Screening of crystals of three elements for a specified density

This memo sets out a search among 11 crystals of three elements for a density of 6.85 g/cm³ within 0.10 g/cm³, calculating one candidate at a time with PET-MAD-S 1.6+D3(BJ) in UPET.

The candidates and their known mean atomic masses are listed below.

| candidate | mean atomic mass (u) |
|---|---|
| ZnCdO2 (R3m) | 52.45 |
| GaB3N4 (Imm2) | 19.77 |
| Si2SnN4 (Imma) | 32.99 |
| Al2GaF9 (P4/mmm) | 24.56 |
| SrIn2P2 (P6_3/mmc) | 75.84 |
| ZrSnS4 (Imma) | 56.36 |
| ZrTi3O8 (Cm) | 30.23 |
| WTeSe (P-3m1) | 130.14 |
| SiSn3O8 (P2/m) | 42.68 |
| PtSn2Se6 (P-3m1) | 100.70 |
| GaIn6As7 (R3m) | 91.65 |

In crystals of three elements, earlier calculations show the density tending to be higher when the mean atomic mass is higher. Candidates are chosen with this in mind.

Starting with SrIn2P2, the density comes out at 4.85 g/cm³. The value falls short of the target. We therefore moved to WTeSe, whose mean atomic mass is higher at 130.14 u, and obtained 9.38 g/cm³. The last two results, joined by a straight line, point to a mean atomic mass of about 99.81 u. PtSn2Se6, with 100.70 u, is the closest remaining candidate and gives 6.88 g/cm³. That matches the target of 6.85 g/cm³, so this is the crystal being looked for.